Problem: find a crystal among 16 crystals that contain sulfur with a minimum direct gap of 3.996 eV, within 0.050 eV. Method: calculate the minimum direct gap with HSE06@PBE in GPAW 26.7.0, candidate by candidate. These calculations use structures that had already been relaxed with rev-vdW-DF2.

For all candidates, the mean atomic mass is known in advance:

| candidate | mean atomic mass (u) |
|---|---|
| WMoS4 (P-6m2) | 68 |
| ZrPtS4 (P2/m) | 69 |
| PbS (rock salt) | 120 |
| Sn2SbS2Cl3 (Cmc2_1) | 66 |
| Mo4Te7S (Pm) | 109 |
| PbS (P6_3mc) | 120 |
| GeSnBi4S8 (C2/m) | 92 |
| HfPtSe3S (Pm) | 107 |
| GeSnPb2S4 (Pm) | 92 |
| WMo3Se4S4 (Pm) | 76 |
| Pb8SeS7 (Fmm2) | 123 |
| Sr2Pb2SO3 (Fmm2) | 84 |
| Ge3SO6 (Cmcm) | 35 |
| BePbSeS (P3m1) | 82 |
| Ge8TeSe5S2 (Pm) | 73 |
| CdSn5S6 (Cmm2) | 75 |

The choice is guided by earlier results for crystals that contain sulfur, in which a higher mean atomic mass mostly comes with a smaller minimum direct gap.

We begin with HfPtSe3S. Its minimum direct gap comes out as 1.314 eV. The result is below the target. We therefore turn to a crystal with a lower mean atomic mass, namely Ge3SO6 (35 u), and obtain 3.969 eV. This crystal meets the target of 3.996 eV within the tolerance, so it is the one we wanted.